The aim was to find which of 13 crystals that contain hafnium had an elastic constant C11 of 392 GPa, within 8 GPa. The elastic constant C11 was calculated with MACE-MPA-0 in MACE for one candidate at a time.

Earlier calculations had already provided the volume per atom for each candidate, as shown below.

```
candidate       structure  volume per atom (Å³)
ZrHfTi2N4          P4/mmm                10.945
ZrHfSiGe           P4/mmm                19.689
Sr2HfPbO6           Fm-3m                14.865
Zr2HfSe6           I4/mmm                23.684
ZrHfTiSiO8            I-4                10.600
HfSi7C8               R3m                11.241
HfRu2Ge            P4/mmm                15.296
HfO2             P4_2/mnm                12.737
Hf3Cr2N5             R-3m                10.316
BaSrHfPbO6       P4_2/mmc                15.255
Hf4CoIr3Sb4         P-43m                20.505
HfPtSi       half-Heusler                18.800
HfTiPb2O6          P4/mmm                13.515
```

The choice of candidates was guided by earlier results for crystals that contain hafnium, in which the elastic constant C11 was mostly lower where the volume per atom was larger.

The first candidate was HfRu2Ge, whose elastic constant C11 came out as 340 GPa. To raise the result, a candidate with a smaller volume per atom was selected, namely HfO2 (12.737 Å³). It gave 265 GPa. Contrary to the rule of thumb, the calculation for HfO2 led away from the target. The volume per atom was therefore not a complete guide. Being too low, the result led to the choice of Hf3Cr2N5, a crystal with a smaller volume per atom of 10.316 Å³, which yielded 392 GPa. With this result the search was complete, as the crystal met the target.